We looked for a crystal among 10 crystals with the rock-salt structure whose minimum direct gap is 3.605 eV, with a tolerance of 0.200 eV. Each candidate was calculated in turn with LDA (VWN) in FLEUR. For the crystal structures we relied on a previous relaxation done with PBEsol. For every candidate the mean atomic mass is already known, and we list it here.

| candidate | mean atomic mass (u) |
|---|---|
| AlN | 20 |
| LiF | 13 |
| KF | 29 |
| KCl | 37 |
| NaCl | 29 |
| SrTe | 108 |
| MgO | 20 |
| LiCl | 21 |
| PbTe | 167 |
| LiI | 67 |

To pick candidates, we used a trend from earlier results for crystals with the rock-salt structure. There, a higher mean atomic mass mostly comes with a smaller minimum direct gap.

We started with LiF, which gives 8.991 eV. The value is above the target, so we picked SrTe, which has a higher mean atomic mass (108 u). Its result is 2.306 eV. The result is too low. LiI, with a mean atomic mass of 67 u, is a candidate with a lower mean atomic mass, and it gives 4.274 eV. In the end the search came up empty. To hit 3.605 eV, we would need a crystal whose mean atomic mass is between 67 u and 108 u, going by the trend in our results and the rule we followed. There is no untried candidate in that range, so we stopped after three runs. The closest value we saw was 4.274 eV, for LiI.